Finding the pressure that gives PbTe (rock salt) a chosen minimum direct gap

The target is a minimum direct gap of 1.433 eV for PbTe (rock salt), within 0.008 eV, and the variable to adjust is the pressure. Each run was a calculation with GLLB-SC in GPAW 26.7.0. All structures had first been relaxed with r2SCAN, and these relaxed structures were then used for the calculations. In practice, runs were possible at the following settings and no others: 0, 0.5, 1 and 2 GPa.

A first run was made at 0 GPa, and the result is 1.513 eV. The first run used the setting at one end of the available range, and the value it gave was too high. This meant that only the settings on one side of it were left to try, so the next run used 0.5 GPa, which gave 1.471 eV. A linear estimate from the last two runs puts the target at roughly 0.95 GPa, so the next run was at 1 GPa, the closest setting available. It gives 1.429 eV. This is within the tolerance, so the search ended here.